Using VASP 6.6.1 with r2SCANh, runs at several values of the pressure are made until the band gap of Ag2O (Pn-3m) is within 0.010 eV of 1.079 eV. Before these calculations, all structures had been relaxed with r2SCAN. Runs are available only at the following settings: 0, 3, 6 and 12 GPa.

Starting at 12 GPa, the calculation gives 1.179 eV.

Since the first value, taken at one end of the available settings, was too high, the remaining candidates all lie on a single side. Next comes 6 GPa, and it gives 1.079 eV.

That is within the tolerance, so the search ends here.